How the strain along [100] under uniaxial stress sets the volume per atom of Au3PdSn4 (P2/m)

For Au3PdSn4 (P2/m), we look for the strain along [100] under uniaxial stress that brings the volume per atom to 23.18 Å³, allowing a tolerance of 0.01 Å³. Each run is a PET-OMat-S calculation in UPET. Calculations can be run only at the settings -2, -1, 0, +1 and +2 %.

The first run, at 0 %, gives 23.05 Å³. We know that stretching a crystal usually gives it more volume. With the current value too low, this points to +1 % as the next setting, and the run there gives 23.12 Å³. A linear estimate from the last two runs points to about +1.9 %. The nearest setting we can use is +2 %, and it gives 23.18 Å³. This value is close enough to the target, so the search is finished.